At which biaxial strain in the (100) plane does the volume per atom of Ba2HfS4 (I4/mmm) reach 26.9 Å³, within 0.1 Å³? PET-MAD-S 1.6 calculations in UPET 0.3.1 answer this. You can run the calculation at -1.5, -0.75, 0, +0.75 and +1.5 %, but at no other setting.

At 0 %, the first result is 27.6 Å³. The current result is too high. Because stretching a crystal usually gives it more volume, the step goes to -0.75 %. It gives 27.2 Å³. A linear estimate based on the last two runs gives about -1.31 %. The closest setting available is -1.5 %, with 26.9 Å³. The result is close enough to 26.9 Å³, and the search ends here.

Below are the runs described above, in order of execution.

```
strain (%)  volume per atom (Å³)
0                           27.6
-0.75                       27.2
-1.5                        26.9
```